### A screen of crystals that contain titanium for a chosen Young's modulus

Among 13 crystals that contain titanium, we look for a Young's modulus of 270.3 GPa. A deviation of up to 10.0 GPa is accepted. Candidates are calculated one by one with PET-OMat-S, using UPET. Each candidate's formation energy has been calculated before. The values are listed below.

```
candidate   structure  formation energy (eV/atom)
TiCrCN           Pmmm                       -0.68
TiNb2N3        P4/mmm                       -1.19
Hf2TiNbSi4       Pmmm                       -0.43
ScTiSi         P4/nmm                       -0.69
Ti4TaN5         P-6m2                       -1.44
Ti2AlPd2P         R3m                       -0.60
TiCdCu2Te4      I-42m                       -0.31
ZrTiIrMo        F-43m                       -0.54
TiTaSiC           R3m                       -0.59
HfTi5Ge4         P4/m                       -0.65
ZrTiVSi6           P2                       -0.46
Ti2NbAlRu4       R-3m                       -0.68
TiNbN2          P-6m2                       -1.34
```

For crystals that contain titanium, a higher formation energy mostly means a lower Young's modulus. We use this to choose the next candidate.

For ZrTiVSi6, the first candidate, the Young's modulus is 236.5 GPa. Since the result is too low, we choose a crystal with a lower formation energy. This is ZrTiIrMo, at -0.54 eV/atom. Its result is 198.0 GPa. For ZrTiIrMo, the value moved the wrong way. The formation energy alone does not decide the result. We continue. Since the result is too low, we choose a crystal with a lower formation energy. This is ScTiSi, at -0.69 eV/atom. Its result is 127.8 GPa. This is further from the target, not closer. So formation energy does not explain everything. The search continues after ScTiSi. Since the result is too low, we choose a crystal with a lower formation energy. This is TiNb2N3, at -1.19 eV/atom. Its result is 272.6 GPa. This is the crystal we wanted. It took four runs.